Control of the in-plane stress of Ta2Nb2Si3Ge (Pm) by biaxial strain in the (001) plane

Using VASP with PBEsol, we search for the biaxial strain in the (001) plane that brings the in-plane stress of Ta2Nb2Si3Ge (Pm) to -1.1 GPa within 0.3 GPa. Calculations are available only at -1.5, -0.75, +0.75 and +1.5 %.

The first run, at +1.5 %, gives 2.3 GPa. The result so far is too high. Given that more stretching needs more tensile stress, +0.75 % is run next and yields 1.3 GPa. The last two results, joined by a straight line, meet the target near -1.05 %. At -0.75 %, the closest available setting, the value is -1.3 GPa. This is within tolerance of the target, and no further runs are needed.

Runs are summarized below in the sequence in which they were carried out.

| strain (%) | in-plane stress (GPa) |
|---|---|
| 1.5 | 2.3 |
| 0.75 | 1.3 |
| -0.75 | -1.3 |